Among 9 point defects in crystals that contain titanium, one with a substitution energy of 8.634 eV, to within 0.200 eV, is sought. Each candidate is calculated in turn with HSE06 in the unnamed code. For each candidate, the change in volume per atom is known from earlier calculations:

| candidate | crystal structure | defect | change in volume (%) |
|---|---|---|---|
| TiPt3 | Cu3Au type | Sn-doped, cell of 32 atoms | 1.2 |
| Ti2Sn | P6_3/mmc | Nb-doped, cell of 36 atoms | 0.3 |
| Ti2PdPt9 | P4/mmm | Cu-doped, cell of 24 atoms | -0.7 |
| TiCr2 | cubic Laves | Nb-doped, cell of 24 atoms | 0.5 |
| TiIr3 | Cu3Au type | Ta-doped, cell of 32 atoms | 0.5 |
| TiFe4Si3 | P4/mmm | N-doped, cell of 32 atoms | 1.1 |
| SrTiO3 | I4/mcm | F-doped, cell of 40 atoms | 0.7 |
| Ti2Pd | I4/mmm | Ag-doped, cell of 27 atoms | 1.0 |
| TiO2 | I4_1/amd | Bi-doped, cell of 30 atoms | 4.8 |

Among point defects in crystals that contain titanium, a larger change in volume per atom has mostly gone with a higher substitution energy in earlier results. The search uses this to pick the next candidate.

1. The first candidate is Cu-doped Ti2PdPt9, with a substitution energy of 0.448 eV.
2. With the value too low, the next candidate is Bi-doped TiO2, with a larger change in volume per atom (4.8 %). It yields 8.624 eV.

The crystal matches the target of 8.634 eV. The search ends after two runs.